Finding the right biaxial strain in the (100) plane for a target mean nearest-neighbour distance of Cu3PTe4 (I-42m)

At what biaxial strain in the (100) plane is the mean nearest-neighbour distance of Cu3PTe4 (I-42m) equal to 2.5446 Å, within 0.0010 Å? We settle this with r2SCAN calculations in VASP. In this set of calculations, runs are possible at -2, -1, 0, +1 and +2 % and nowhere in between.

At 0 %, the first result is 2.5413 Å. We are too low at the moment. Recall that stretching a crystal usually moves its atoms apart. Following that, we try +1 % next, which gives 2.5484 Å. Neither 0 % nor +1 % gives a result within the tolerance, although the target of 2.5446 Å lies between them. Of the two, 0 % comes closest with 2.5413 Å. Drawing a straight line between the two results, we would reach the target at about +0.5 %.